### Finding the share of Eu replaced by Lu that gives Eu2CdHg (Heusler) a chosen net spin moment per atom

At which share of Eu replaced by Lu does the net spin moment per atom of Eu2CdHg (Heusler) reach 0.934 μB, within 0.100 μB? Calculations with PBE in VASP 6.6.1 answer this. We are restricted to the settings 0, 25, 50 and 75 %, since these are the only ones for which calculations can be run.

We begin at 50 % and obtain 1.760 μB. The value is too high. Since one run alone does not show which way to go, we make a second at 25 %, which gives 2.639 μB. The last two runs, joined by a straight line, point to roughly 73 %. At 75 %, the nearest available setting, the result is 0.885 μB. The result meets the target of 0.934 μB within the tolerance, which ends the search after three runs.

Taken together, the runs just described form the sequence shown in the table below.

```
share replaced (%)	net moment per atom (μB)
50	1.760
25	2.639
75	0.885
```